Which of 10 crystals that contain gallium has a Young's modulus of 224.7 GPa, within 6.0 GPa? The Young's modulus is calculated with PET-OMat-S in UPET, one candidate at a time. The table below lists the candidates together with their mean nearest-neighbour distance, as obtained in earlier calculations.

| candidate | mean nearest-neighbour distance (Å) |
|---|---|
| LuScGaAu (F-43m) | 3.002 |
| YMgGaSnN4 (Pm) | 2.067 |
| Ga3In4AsP6 (Cm) | 2.459 |
| Al5GaAs3P3 (P3m1) | 2.414 |
| GaAl3N4 (P-43m) | 1.914 |
| GaB3P4 (Amm2) | 2.025 |
| CsRb2Ga9 (I-4m2) | 2.870 |
| GaPb2SbO6 (P4/mmm) | 2.134 |
| Ga7As2P3N2 (Imm2) | 2.260 |
| Sc4Ga2PtIr (R-3m) | 2.848 |

For crystals that contain gallium, a lower Young's modulus has mostly been found together with a larger mean nearest-neighbour distance in earlier results, and candidates are chosen on this basis. The search is begun with CsRb2Ga9, for which 49.0 GPa is obtained. Too low a value calls for a smaller mean nearest-neighbour distance, and GaB3P4, with 2.025 Å, is calculated next, yielding 225.1 GPa. The search is ended here, since this crystal is the one sought. It was found after two runs.